Target: a density of 5.64 g/cm³ for HfSe2 (CdI2 type), within 0.10 g/cm³. The setting to vary is the share of Hf replaced by Zr. All runs use PBE+D3(BJ) in VASP. The search is limited to 0, 33.3, 66.7 and 100 %. Runs cannot be made at any other setting.

The search starts at 0 %. The result is 7.69 g/cm³. No setting lies past the one used first. That first value was too high. The search can therefore move in one direction only. It moves to 33.3 %, which gives 7.01 g/cm³. The value moved toward the target but stopped short. So the next run goes further, to 66.7 %. The result is 6.34 g/cm³. The last step closed part of the gap. Going further, to 100 %, gives 5.67 g/cm³. The run at 100 % gives 5.67 g/cm³. That meets the target of 5.64 g/cm³. The search took four runs.